We have 11 crystals of the CsCl type that contain tungsten to choose from. We want one with a mean nearest-neighbour distance of 2.771 Å, give or take 0.010 Å. Each candidate is calculated in turn with r2SCAN in VASP.

The table below gives the known mean atomic mass of each candidate.

| candidate | mean atomic mass (u) |
|---|---|
| CoW | 121.39 |
| AgW | 145.86 |
| VW | 117.39 |
| TiW | 115.85 |
| WMo | 139.90 |
| TaW | 182.39 |
| HfW | 181.17 |
| InW | 149.33 |
| NbW | 138.37 |
| CrW | 117.92 |
| AuW | 190.41 |

Among crystals of the CsCl type that contain tungsten, a higher mean atomic mass mostly goes with a larger mean nearest-neighbour distance, according to earlier results. That helps us pick the next candidate. We begin with CoW and get 2.598 Å. This is too low, so we go to a crystal with a higher mean atomic mass. That is HfW, with 181.17 u. Its result is 2.875 Å. We are above the target. So we look for a lower mean atomic mass. AgW, at 145.86 u, gives 2.769 Å. That is close enough to 2.771 Å. This crystal is the one we wanted.